I looked for the pressure at which Nb2C (CdI2 type) has a mean nearest-neighbour distance of 2.1537 Å, allowing 0.0010 Å either way, using PBEsol in VASP. Only the settings 0, 3, 6 and 12 GPa can be run, and no values in between.

The starting point was 0 GPa, where the result was 2.1796 Å.

It is known that pressure usually brings the atoms closer together. As the value was too high, the next run used 3 GPa, and the result was 2.1729 Å.

A linear estimate based on the last two runs gives about 11.6 GPa, so I took the nearest available setting, 12 GPa. It gave 2.1543 Å.

As this is within the tolerance, no further runs were needed. The search took three runs in total.